At which biaxial strain in the (010) plane does the mean nearest-neighbour distance of ZrHfO4 (Pc) come to 2.1057 Å, within a tolerance of 0.0010 Å? This is established through calculations with MACE-MPA-0 using MACE 0.3.16. Calculations can be performed only at the following settings: 0, +0.75, +1.5 and +2.25 %.

A first calculation is carried out at 0 % and returns 2.0868 Å. The result so far is too low. The relation that stretching a crystal usually moves its atoms apart determines the side on which the search continues, and the calculation at +1.5 % yields 2.1052 Å. The result is therefore close enough to the target of 2.1057 Å, and the search ends after two runs.